I used MACE-MPA-0 in MACE 0.3.16 to find which of 8 crystals of space group I4/mmm that contain nickel reaches a minimum optical phonon frequency of 140.21 cm⁻¹. The tolerance was 4.00 cm⁻¹, and each run covered one candidate.

Earlier calculations give the bulk modulus of each candidate. Here they are:

```
candidate    bulk modulus (GPa)
NiRu2                    251.03
La2NiS4                   77.36
Ni3Cu4                   155.31
NiCu2Pt                  167.50
Ni2PdSi6                 148.23
TaNi2Si2                 165.79
Fe2Co6NiSi3              233.05
MnCo5Ni2                 186.37
```

Among crystals of space group I4/mmm that contain nickel, a higher bulk modulus mostly goes with a higher minimum optical phonon frequency. That is what earlier results show. It guided my choice here.

1. The search began with La2NiS4. That gives 23.18 cm⁻¹.
2. This falls short. MnCo5Ni2 has a higher bulk modulus, 186.37 GPa, so I tried it next. It gives 98.39 cm⁻¹.
3. A straight line through the last two points suggests a bulk modulus of about 246.98 GPa. So I took NiRu2, at 251.03 GPa, the closest remaining match. That gives 148.70 cm⁻¹.
4. The last two results, on a straight line, reach the target at a bulk modulus near 240.12 GPa. Among the candidates left, Fe2Co6NiSi3 is nearest with 233.05 GPa. It comes out at 98.63 cm⁻¹.

The short answer is that the search found nothing. In total it took four runs. Based on what we computed and on the search rule, the bulk modulus we need lies between 233.05 GPa and 251.03 GPa. I went through the candidates we had not tried yet. None of them has a bulk modulus in that range. The best we got was 148.70 cm⁻¹, for NiRu2.